# Finding a wanted formation energy among crystals of four elements

In this section I look among 15 crystals of four elements for one whose formation energy is -2.52 eV/atom, to within 0.10 eV/atom. Each candidate was calculated in turn with PBEsol, using Quantum ESPRESSO 7.5.

The table below gives the volume per atom for each candidate, as obtained in earlier calculations.

```
candidate	structure	volume per atom (Å³)
Ni3PdSiGe	P3m1	11.85
La2ZrCoO6	P4/mmm	12.54
SrZrAl2O6	I-42m	10.11
ScAlGa2O6	R3	9.84
La2AlGaO6	R-3	11.26
B3SbAsP	Imm2	14.19
Hf2TaSi3C6	P3m1	12.64
CaTi2PbO6	Cmcm	11.59
NaTi2BiO6	R3	11.58
AlInBAs3	Imm2	21.10
Cs2Pb2Br5Cl	Fmm2	38.17
Na2NbBiO6	R-3	12.49
TaNbRu3W	P4mm	15.23
ZrHfNbN3	P3m1	11.21
AlInHgSe4	I-4	26.95
```

In earlier results for crystals of four elements, the volume per atom and the formation energy have mostly risen together, a larger volume per atom going with a higher formation energy. I follow this trend in picking the next candidate.

1. The first candidate is AlInHgSe4, with a formation energy of -0.55 eV/atom.
2. This is too high, so I turned to a crystal with a smaller volume per atom: B3SbAsP, whose volume per atom is 14.19 Å³. It gives 0.06 eV/atom.
3. Contrary to expectation, B3SbAsP moves the result away from the target. The volume per atom is thus only a partial guide, but I keep to the search. Since the value exceeds the target, the next candidate should have a smaller volume per atom. I chose ScAlGa2O6 (9.84 Å³) and obtained -2.62 eV/atom.

That matches the target of -2.52 eV/atom, and the search among the crystals is complete.